At which strain along [001] under uniaxial stress does ZnSnSb2 (I-42d) have a volume per atom of 31.58 Å³? We accept a deviation of 0.01 Å³. The calculations use PET-MAD-S 1.6 in UPET 0.3.1. You can run the calculation at -0.8, 0, +0.8 and +1.6 %, but at no other setting.

We start at 0 %. The result is 31.42 Å³.

With +1.6 % we get 31.58 Å³. We chose this setting because the last value was too low and stretching a crystal usually gives it more volume. The result is within the tolerance. The search is done.